The task is to find which of 11 crystals of space group R3 has an elastic constant C12 of 80.4 GPa, within 3.0 GPa. The elastic constant C12 is calculated for one candidate at a time with MACE-MPA-0 in MACE. The table below lists the formation energy of every candidate, as known from earlier calculations.

| candidate | formation energy (eV/atom) |
|---|---|
| K2NbBiO6 | −1.9392 |
| Ni4Sb3S5 | −0.2627 |
| Hf2InCuO6 | −2.6051 |
| Co3MoGe4 | −0.1494 |
| AlIn3O6 | −2.0379 |
| Mg2Zn2GeSn3O12 | −1.9525 |
| Ti3MoGe4 | −0.4375 |
| MnCo3Ge3Pb | 0.0517 |
| ScAl2Ga5O12 | −2.4737 |
| LuYSc2O6 | −3.6928 |
| Zr3Ge3N8 | −0.5898 |

Among crystals of space group R3, a higher formation energy has mostly gone with a lower elastic constant C12 in earlier results, and the search uses this to choose the next candidate.

1. We start with Hf2InCuO6, which gives 145.3 GPa.
2. The target lies below this result, so the search continues with Ti3MoGe4, which has a higher formation energy of −0.4375 eV/atom. It yields 110.7 GPa.
3. Too high, so we choose a higher formation energy. The next candidate is Co3MoGe4 (−0.1494 eV/atom), which gives 95.2 GPa.
4. Since the value is too high, we pick MnCo3Ge3Pb, whose formation energy is higher at 0.0517 eV/atom. The calculation gives 73.3 GPa.

For a target of 80.4 GPa, the results so far and the search rule place the required formation energy between −0.1494 eV/atom and 0.0517 eV/atom. None of the candidates not yet tried has a formation energy in that window, so the search ends without a match after four runs. The best result was 73.3 GPa, found for MnCo3Ge3Pb.